Finding which of the 12 crystals of space group R3m has a minimum direct gap of 1.8 eV, within 0.1 eV, meant calculating the candidates one after the other, which I did with r2SCAN+D3(BJ) in the unnamed code. The mean atomic mass, which did not need calculating, is given for each candidate in the table below.

| candidate | mean atomic mass (u) |
|---|---|
| KNbO3 | 36 |
| Al2TeSe | 65 |
| BiSbTe2S | 124 |
| ZnAl3GaCdO8 | 33 |
| MoO2 | 43 |
| MoSe2 | 85 |
| InTe | 121 |
| WTeSe | 130 |
| WSeS | 98 |
| InBiTe3 | 141 |
| AlAgSeS | 61 |
| K4CdAsP | 54 |

Among crystals of space group R3m, a higher mean atomic mass has mostly gone with a smaller minimum direct gap in earlier results, which helped decide which candidate to try.

To begin with I took WTeSe, which gave 1.5 eV. That is too low, so next I took a crystal with a lower mean atomic mass: InTe, whose mean atomic mass is 121 u. It gave 0.8 eV. The rule of thumb failed for InTe, whose result lay further from the target, so the mean atomic mass alone does not settle it. The search continued from that point. Since the result was below the target, I moved to MoSe2, with a lower mean atomic mass of 85 u, and got 1.6 eV. From a straight line through the last two results I estimated a mean atomic mass of about 76 u, and Al2TeSe, at 65 u, was the closest one still untried. Its result was 1.8 eV. This is therefore the crystal the search was meant to find, reached after four runs.